We looked for the share of Al replaced by Ga that brings the mean nearest-neighbour distance of AlN (wurtzite) to 1.9680 Å (tolerance 0.0030 Å), calculating with PET-OMat-S in UPET 0.3.1. The settings open to us are limited to 0, 25, 50, 75 and 100 %.

A first calculation at 50 % yields 1.9206 Å. The value lies below the target, so a second point at 0 % was calculated to fix the direction. It gives 1.9019 Å. This went in the wrong direction. Turning to the other side, the run at 75 % gives 1.9410 Å. The change was in the right direction but too small, so the next run is at 100 %, giving 1.9672 Å. This is close enough to 1.9680 Å, and the search ends after four runs.